Question: at which biaxial strain in its plane does the ionisation energy of CdI2 (single layer) reach 7.06 eV, within 0.01 eV? I answer it with HSE06@PBE calculations in GPAW. Structure relaxation was done earlier, with PBEsol. Runs are possible at 0, +1, +2 and +3 % only, so I have to work with those points.

Starting point: +1 %, giving 6.93 eV. That is too low, and one run does not tell me which way to move, so I try +2 % next. It gives 6.99 eV.

The linear estimate from the last two runs is about +3.2 %. Nearest setting available: +3 %. Result: 7.06 eV. That is inside the tolerance, and I need no further runs.